**Finding the strain along [110] under uniaxial stress that gives Si3Ge5Sn2 (I-4m2) the wanted volume per atom**

Using tblite with GFN1-xTB, I searched for the strain along [110] under uniaxial stress at which the volume per atom of Si3Ge5Sn2 (I-4m2) comes to 24.77 Å³, within 0.01 Å³. The runs are limited to the following settings: -2.4, -1.6, -0.8 and 0 %.

At -1.6 % the result is 24.71 Å³. Stretching a crystal usually gives it more volume. Given that the value is too low, 0 % is the sensible next setting, and it gives 24.82 Å³.

Drawing a straight line through the last two results puts the target near -0.73 %. I ran the nearest setting, -0.8 %, and got 24.77 Å³. This one is inside the tolerance, and the search ends with three runs.